## Looking through crystals that contain selenium for the right density

Among 15 crystals that contain selenium, we are looking for a density of 7.5 g/cm³, within 0.1 g/cm³, calculating one candidate after another with r2SCAN in VASP.

For guidance we have the mean atomic mass of all candidates, as follows:

<table>
<tr><th>candidate</th><th>structure</th><th>mean atomic mass (u)</th></tr>
<tr><td>Zn2BeCdTe2Se2</td><td>Cmm2</td><td>83</td></tr>
<tr><td>Nb2Mo2SeS5</td><td>Pm</td><td>62</td></tr>
<tr><td>AlGaCu2Se4</td><td>P222_1</td><td>67</td></tr>
<tr><td>Sn2Pb3Se3S2</td><td>Cm</td><td>116</td></tr>
<tr><td>Cu3SbSe4</td><td>Pmm2</td><td>79</td></tr>
<tr><td>SrSe2</td><td>I4/mmm</td><td>82</td></tr>
<tr><td>ZnCd3Se4</td><td>Pc</td><td>90</td></tr>
<tr><td>Tl3AsSeS2</td><td>Cm</td><td>119</td></tr>
<tr><td>Ir3Te2Se4</td><td>Cm</td><td>128</td></tr>
<tr><td>AgPSe2</td><td>C2/m</td><td>74</td></tr>
<tr><td>Pb6SeS5</td><td>P2/m</td><td>124</td></tr>
<tr><td>Ba2GeSe2S2</td><td>P2_1/m</td><td>81</td></tr>
<tr><td>Na4Mg2SeS3</td><td>Fmm2</td><td>32</td></tr>
<tr><td>TiCu4GeSe3S3</td><td>Cm</td><td>59</td></tr>
<tr><td>Lu2GaInSe6</td><td>P-3m1</td><td>101</td></tr>
</table>

Previous calculations on crystals that contain selenium show a pattern: where the mean atomic mass is higher, the density is mostly higher as well. This steers our choice. We began with Cu3SbSe4, whose density comes out at 5.7 g/cm³. To bring the value up to the target, we chose a crystal with a higher mean atomic mass, namely Lu2GaInSe6 at 101 u. The result is 6.0 g/cm³. The value is too low, so we went for Pb6SeS5, which has a higher mean atomic mass of 124 u. It gives 7.6 g/cm³. With 7.6 g/cm³, Pb6SeS5 meets the target, and the search ends after three runs.